We are looking for a crystal among 9 crystals that contain tungsten with a mean nearest-neighbour distance of 1.89 Å, give or take 0.03 Å. Each candidate is calculated in turn with PBEsol in VASP 6.6.1. Here are the candidates with their known mean atomic mass:

<table>
<tr><th>candidate</th><th>mean atomic mass (u)</th></tr>
<tr><td>CrWO6 (Pmma)</td><td>41</td></tr>
<tr><td>WN (NiAs type)</td><td>99</td></tr>
<tr><td>Ru3W (R-3m)</td><td>122</td></tr>
<tr><td>WMoSi4 (P4/nmm)</td><td>65</td></tr>
<tr><td>Al2W (Cmmm)</td><td>79</td></tr>
<tr><td>W2SiC (R-3m)</td><td>102</td></tr>
<tr><td>WMoO6 (I4/mmm)</td><td>47</td></tr>
<tr><td>WP (rock salt)</td><td>107</td></tr>
<tr><td>HfWCN (R3m)</td><td>97</td></tr>
</table>

The choice is guided by a trend seen in earlier results for crystals that contain tungsten: the ones with a higher mean atomic mass mostly have a larger mean nearest-neighbour distance.

The first candidate, Al2W, gives 2.68 Å. The result is above the target, so we move to a lower mean atomic mass and try CrWO6, at 41 u. It gives 1.73 Å. From the last two results, a straight line suggests a mean atomic mass of about 47 u. Among the remaining crystals, WMoO6 with 47 u is closest. It gives 1.88 Å. This is close enough to the target of 1.89 Å, so the search ends with this crystal after three runs.